## Finding a target density for Si4Ge (Cm) by varying the share of Ge replaced by C

Using PBE in GPAW, we calculate the density of Si4Ge (Cm) at several settings of the share of Ge replaced by C, looking for the one that gives 2.87 g/cm³ within 0.01 g/cm³. Runs are available at 0, 25, 50, 75 and 100 % and at no other settings.

We start at 100 % and get 2.62 g/cm³.

The value from the first run, made at the end of the range, is too low. The remaining settings all lie on one side, so 75 % comes next. It yields 2.72 g/cm³.

We moved in the right direction, just not far enough. At 25 % we get 2.87 g/cm³.

That result is close enough to 2.87 g/cm³, and we can stop.